### A target minimum direct gap among crystals of space group R3m

Which of 10 crystals of space group R3m has a minimum direct gap of 0.58 eV, within 0.05 eV? We calculate the minimum direct gap for one candidate at a time with MS2 in GPAW. PBEsol was used for the relaxation that preceded these calculations.

We already have the mean atomic mass for all candidates. The table lists it.

```
candidate  mean atomic mass (u)
Al2AsP                    39.96
In2AsP                    83.88
ZnCdTeSe                  96.09
K4ZnAsP                   46.81
Ga2AsP                    61.34
CdPbSeS                  107.66
Si2GeSn                   61.88
AgAuI2                   139.66
AlBSbAs                   58.62
InAuAsCl                 105.54
```

In crystals of space group R3m, a higher mean atomic mass tends to come with a smaller minimum direct gap. Earlier results show this, and it steers the next pick.

We start with ZnCdTeSe, which gives 0.21 eV.

This lies below the target. We move to a lower mean atomic mass and pick In2AsP (83.88 u). It gives 0.44 eV.

The result falls short of the target, so a lower mean atomic mass is needed. Ga2AsP has 61.34 u and gives 1.51 eV.

We need to come down, so we choose Si2GeSn, whose mean atomic mass is higher, at 61.88 u. This gives 0.57 eV.

The target was 0.58 eV, and this crystal meets it. We stop after four runs.